Selecting from crystals that contain molybdenum by effective hole mass

Here we search 10 crystals that contain molybdenum for an effective hole mass of 0.5 mₑ within 0.1 mₑ. We run PBE+D3(BJ) calculations in GPAW, one candidate after the other. For each candidate, the band gap is known from previous calculations. We list these values first.

| candidate | band gap (eV) |
|---|---|
| Mo2Te3Se (P3m1) | 0.44 |
| W2Mo2TeSe4S3 (Pm) | 0.64 |
| W3MoTeSe4S3 (Pm) | 0.68 |
| WMoO4 (Cm) | 0.80 |
| MoTeSe (P6_3mc) | 0.55 |
| WMoTe4 (Cm) | 0.71 |
| Mo4SeS7 (P3m1) | 0.59 |
| WMo3S8 (Cm) | 0.78 |
| Mo3Te2Se3S (Cm) | 0.73 |
| Mo2Se3S (Cm) | 0.71 |

For crystals that contain molybdenum, earlier results give a useful rule: the band gap and the effective hole mass mostly move in opposite directions, so a larger band gap points to a smaller effective hole mass. We let this guide the search.

We begin with W3MoTeSe4S3, which gives 0.9 mₑ. Too high. We therefore choose WMoO4, with a larger band gap of 0.80 eV, and obtain 0.5 mₑ. This result agrees with 0.5 mₑ within the tolerance, and the search ends with this crystal after two runs.